Finding a crystal with a wanted density of states near the Fermi level among crystals of the CsCl type that contain gold

This part looks for a crystal among 8 crystals of the CsCl type that contain gold whose density of states near the Fermi level is 0.23 states/eV per atom, with a tolerance of 0.01 states/eV per atom. Candidates are calculated one after the other with PBEsol, using FLEUR. Before these calculations, the crystal structures were relaxed with PBE, which is another method.

The table below lists the known mean atomic mass for each of the candidates.

```
candidate	mean atomic mass (u)
LiAu	102.0
MnAu	126.0
AuW	190.4
YAu	142.9
InAu	155.9
MgAu	110.6
ZnAu	131.2
CdAu	154.7
```

Earlier results for crystals of the CsCl type that contain gold show that those with a higher mean atomic mass mostly also have a higher density of states near the Fermi level. This was used to guide the choice of candidates.

The search starts with AuW, which gives 1.31 states/eV per atom.

This is too high, so the next candidate has a lower mean atomic mass: LiAu, with 102.0 u. It gives 0.24 states/eV per atom.

The result is within the tolerance, which means this crystal is the answer, found after two runs.